**Picking one of the crystals of three elements by its effective hole mass**

Goal: an effective hole mass of 0.71 mₑ, within 0.03 mₑ, among 12 crystals of three elements. Method: LDA in GPAW, applied to one candidate after another. The crystal structures were relaxed beforehand with PBEsol.

For each candidate, earlier calculations provide the band gap. These values are collected below.

\begin{tabular}{lr}
\hline
candidate & band gap (eV) \\
\hline
Ga3AlN4 (Pm) & 2.568 \\
Al2SeS (Pmn2\_1) & 1.660 \\
Ga2AsP (Cmm2) & 0.999 \\
ScAuO2 (P6\_3/mmc) & 1.854 \\
Ga3AlN4 (Amm2) & 2.393 \\
GaAlSb2 (P-4m2) & 0.376 \\
Sr5As3H (P6\_3/mcm) & 0.567 \\
Mg4CI4 (I4/mmm) & 0.361 \\
Rb2Pt3S4 (Fmmm) & 1.259 \\
AlIn2P3 (I-4m2) & 1.157 \\
MgGeN2 (R-3m) & 2.265 \\
Cd3Te2S (I-4m2) & 0.362 \\
\hline
\end{tabular}

We know something from earlier results. In crystals of three elements, the effective hole mass is mostly larger when the band gap is larger. The search uses this.

We start with Sr5As3H. The result is 0.21 mₑ.

The result is too low. ScAuO2 has a larger band gap, namely 1.854 eV. It comes out at 0.61 mₑ.

Linear estimate from the last two results: band gap about 2.176 eV. Closest remaining candidate MgGeN2 (2.265 eV) gives 0.69 mₑ.

That crystal meets the target of 0.71 mₑ. The search ends after three runs.